A target volume per atom among crystals that contain platinum

Calculations with PBEsol in VASP are used, one candidate at a time, to find which of 10 crystals that contain platinum has a volume per atom of 12.6 Å³ to within 0.2 Å³. Already known for all candidates, the mean atomic mass is collected in the table below.

```
candidate,structure,mean atomic mass (u)
Cu6PtRh,P-6m2,84.91
PdPt5Ge3,Amm2,144.41
Rb4PdPt,R-3m,107.23
Fe3Co4Pd4Pt,Pmm2,85.34
FePdPt2,I4/mmm,138.11
CoPt,R-3m,127.01
AlCuPtRu2,I4mm,97.55
Au4Pt,R-3m,196.59
InPt5Pb,P4/mmm,185.35
NiPt2Ru,Heusler,137.48
```

The choice of the next candidate draws on earlier results for crystals that contain platinum: there, a higher mean atomic mass mostly accompanies a larger volume per atom.

1. First, NiPt2Ru is calculated, giving a volume per atom of 13.9 Å³.
2. With the value too high, CoPt follows, having a lower mean atomic mass of 127.01 u. It gives 13.0 Å³.
3. Since the value is too high, a crystal with a lower mean atomic mass is chosen next. This is Rb4PdPt, with 107.23 u, and it gives 40.4 Å³.
4. Against the rule of thumb, Rb4PdPt lands further from the target, which shows that mean atomic mass alone does not decide the outcome. The search goes on. To bring the value down, the next candidate is Cu6PtRh, whose mean atomic mass is lower at 84.91 u. The result is 12.2 Å³.
5. From a straight line through the last two points, a mean atomic mass of about 85.23 u should meet the target. The nearest candidate left is Fe3Co4Pd4Pt, at 85.34 u, giving 12.6 Å³.

Here the tolerance is met, and this crystal is the one that was looked for.